The aim was to find the biaxial strain in the (001) plane that brings the volume per atom of YNiBi (half-Heusler) to 23.971 Å³, within a tolerance of 0.100 Å³, on the basis of revPBE calculations carried out in SIESTA 5.4.2. Runs can be carried out only at -3, -1.5, 0, +1.5 and +3 %, with no intermediate settings.

A first calculation at 0 % gives a value of 22.953 Å³. It is known that stretching a crystal usually gives it more volume. As the value reached so far is too low, the search moves to the side this points to, where +3 % gives 24.041 Å³. Since this is within the tolerance, the search is complete after two runs. An exact value of 23.971 Å³ would correspond, by interpolation, to about +2.81 %.